# Search among films that contain bismuth for a given band gap

Using r2SCAN in VASP 6.6.1, candidates from 14 films that contain bismuth are calculated one after another to find a band gap of 2.7 eV, within 0.1 eV. Earlier calculations give the mean nearest-neighbour distance of each candidate, as listed below.

```
candidate	crystal structure	film	mean nearest-neighbour distance (Å)
NaBi(110)	P4/mmm	9.6 Å	3.261
Ba2Bi(100)	I4/mmm	5.2 Å	3.521
Bi2O3(010)	P2_1/c	8.1 Å	2.110
BiVO4(110)	I4_1/amd	10.3 Å	1.806
Ba2TaBiO6(010)	C2/m	6.1 Å	2.105
Ge2BiSbTe5(010)	Cm	9.1 Å	2.784
CuBiSeO(100)	P4/nmm	5.8 Å	2.297
Al2InBi2As(010)	Cm	4.5 Å	2.554
Na3Bi(0001)	P6_3/mmc	14.4 Å	3.148
BiPO4(001)	Cmcm	14.4 Å	1.669
KMgBi(100)	P4/nmm	7.3 Å	3.126
AgPtBi2(10-10)	P-3m1	11.5 Å	2.804
CsNa2Bi(110)	Heusler	5.7 Å	3.292
KBiS2(11-20)	R-3m	6.2 Å	2.861
```

Guiding the choice is a trend seen in earlier results for films that contain bismuth, where a larger mean nearest-neighbour distance mostly goes with a smaller band gap.

A first calculation, for CuBiSeO(100), yields a band gap of 0.0 eV. Since the result is below the target, the next candidate has a smaller mean nearest-neighbour distance. The choice is BiPO4(001) (1.669 Å), which gives 4.4 eV. According to a straight line through the last two points, a mean nearest-neighbour distance of about 1.912 Å should meet the target. The closest remaining choice, BiVO4(110) at 1.806 Å, gives 2.8 eV. This crystal is the one the search was looking for, found after three runs.